The search covers 11 films with (111) faces that contain gold. The goal is a surface energy of 0.99 J/m² within 0.03 J/m², calculated for each candidate in turn with EAM in LAMMPS 22 Jul 2025.

The table below lists the mean nearest-neighbour distance of each candidate, taken from earlier calculations.

```
candidate,crystal structure,film,mean nearest-neighbour distance (Å)
AuPt3(111),Cu3Au type,11.6 Å,2.719
Au(111),bcc,9.4 Å,2.670
Ag3Au(111),Cu3Au type,9.4 Å,2.811
NiAu3(111),Cu3Au type,6.9 Å,2.712
AuPd3(111),Cu3Au type,11.3 Å,2.740
Co3Au(111),Cu3Au type,6.3 Å,2.559
Au3Pd(111),Cu3Au type,4.7 Å,2.719
Cu3Au(111),Cu3Au type,12.9 Å,2.592
Au3Pt(111),Cu3Au type,9.3 Å,2.751
CuAu3(111),Cu3Au type,6.9 Å,2.702
AgAu3(111),Cu3Au type,4.7 Å,2.734
```

The choice follows a trend from earlier results for films with (111) faces that contain gold. Where the mean nearest-neighbour distance is larger, the surface energy is mostly lower.

The search begins with Ag3Au(111). The calculation yields a surface energy of 0.94 J/m².

Since the value falls short of the target, Au3Pt(111) comes next, with a smaller mean nearest-neighbour distance of 2.751 Å. It gives 0.59 J/m².

Contrary to the rule, Au3Pt(111) moves away from the target. So the mean nearest-neighbour distance is only part of the picture, and the search goes on. To raise the value, you take Au(111), with a smaller mean nearest-neighbour distance (2.670 Å), and obtain 0.99 J/m².

Au(111) yields 0.99 J/m² and meets the target. This takes three runs in total.